Among 12 crystals that contain hafnium, one with a band gap of 0.477 eV, within 0.100 eV, was sought. The band gap was calculated for one candidate at a time with ABINIT 10.8.3 at the WC level. All structures had been relaxed previously, using r2SCAN.

The mean atomic mass, already known for each candidate, is listed in the following table.

| candidate | structure | mean atomic mass (u) |
|---|---|---|
| Sr3HfSnO7 | I4mm | 56 |
| Hf2GeN4 | P-3m1 | 69 |
| HfSnO4 | P4/mmm | 60 |
| HfMoCN | P3m1 | 75 |
| Hf3Nb2SiN6 | P-3m1 | 69 |
| HfPtSn2Se8 | C2/m | 104 |
| HfNbCN | P4/mmm | 74 |
| HfTi2Pb3O9 | Pm | 69 |
| ZrHfTiN3 | P3m1 | 60 |
| HfSiO4 | P-42_1m | 45 |
| HfTiO4 | P4/mmm | 48 |
| HfGeO3 | cubic perovskite | 60 |

Since, for crystals that contain hafnium, a higher mean atomic mass has mostly been accompanied by a smaller band gap in earlier results, candidates are chosen with this in view.

The search was started with HfTiO4. Its band gap was found to be 1.354 eV. Since the last result was too high, a candidate with a higher mean atomic mass was taken. For HfSnO4 (60 u), 0.789 eV was obtained. A result above the target was obtained, so Hf2GeN4 was selected, having a higher mean atomic mass of 69 u. The calculation gave 0.524 eV. This crystal meets the tolerance and is recorded as the result of the search, which required three runs.